Which of 9 crystals of space group Pmmm reaches a volume per atom of 8.425 Å³, to within 0.200 Å³? Candidates are calculated in turn with PBEsol in Quantum ESPRESSO.

For all candidates, the mean atomic mass is available beforehand:

\begin{tabular}{lr}
\hline
candidate & mean atomic mass (u) \\
\hline
Zr5HfN6 & 60 \\
TiTaRe2 & 150 \\
Cr4CN3 & 33 \\
YAl2GaN4 & 34 \\
BaCaZrHfO6 & 54 \\
AlCuAgPt & 98 \\
CoNiPdPt & 105 \\
Mn2FeNi3 & 57 \\
Mn3Ni7PdPt & 73 \\
\hline
\end{tabular}

Among crystals of space group Pmmm, a higher mean atomic mass mostly goes with a larger volume per atom, according to earlier results. The search uses this trend to pick the next candidate. First, AlCuAgPt is calculated, giving a volume per atom of 14.164 Å³. The value is too high, which points to a lower mean atomic mass. The next candidate, Cr4CN3 at 33 u, gives 8.324 Å³. With this result the crystal sought is found, and no further candidates are examined.